Target: a gap between filled and empty levels of 0.45 eV, within 0.04 eV, among 9 gallium-doped crystals that contain antimony. Each candidate is calculated in turn with r2SCAN in VASP.

The table below lists the distance to the site's neighbours of each candidate, taken from earlier calculations.

| candidate | crystal structure | defect | mean distance to neighbours (Å) |
|---|---|---|---|
| AlInSbAs | P3m1 | Ga-doped, cell of 36 atoms | 2.606 |
| Al4SbP3 | Cm | Ga-doped, cell of 32 atoms | 2.433 |
| Al2InSbAs2 | Imm2 | Ga-doped, cell of 30 atoms | 2.504 |
| Al3BiSbAs | P3m1 | Ga-doped, cell of 24 atoms | 2.598 |
| AlIn3Sb2P2 | Cm | Ga-doped, cell of 32 atoms | 2.533 |
| Mg3Sb2 | P-3m1 | Ga-doped, cell of 45 atoms | 2.952 |
| AlIn2Sb3 | I-4m2 | Ga-doped, cell of 30 atoms | 2.696 |
| Al7Sb3As4 | R3m | Ga-doped, cell of 42 atoms | 2.513 |
| BaAl2Sb2O7 | R32 | Ga-doped, cell of 48 atoms | 1.838 |

As earlier results for gallium-doped crystals that contain antimony show, a larger distance to the site's neighbours usually means a smaller gap between filled and empty levels. Candidates are chosen with this in mind.

A first calculation for Ga-doped Mg3Sb2 returns 0.00 eV.

Next, Ga-doped AlIn2Sb3, picked for its smaller distance to the site's neighbours of 2.696 Å because the last value was too low. It returns 0.48 eV.

The crystal meets the requirement, so no further candidates are checked. Total: two runs.